Search among crystals of two elements for a wanted density

Here the question is which of 9 crystals of two elements reaches a density of 9.091 g/cm³ within 0.300 g/cm³, answered by calculating one candidate at a time with PET-OMat-S in UPET.

Below, the candidates are listed together with their mean atomic mass, which is known beforehand.

```
candidate  structure  mean atomic mass (u)
CoGe2      CdI2 type                  68.1
Ta2C       CdI2 type                 124.6
Al5Co2          C2/m                  36.1
Ga2O3          P-4m2                  37.5
MgPt       CsCl type                 109.7
Ta2Cu         P4/mmm                 141.8
Co5Cu           P2/m                  59.7
Ti5Te4          I4/m                  83.3
AlPt            R-3m                 111.0
```

In earlier results for crystals of two elements, a higher mean atomic mass usually came with a higher density. Candidates were selected with this in mind.

The search opens with Ta2Cu, whose density comes out at 13.045 g/cm³. As the value is above the target, MgPt is chosen next for its lower mean atomic mass of 109.7 u, and it gives 11.483 g/cm³. A straight line through the last two results puts the target at a mean atomic mass of about 60.5 u. Of the remaining candidates, Co5Cu comes nearest (59.7 u) and gives 9.007 g/cm³. Hence this crystal is the one being looked for, and no further candidates need to be examined.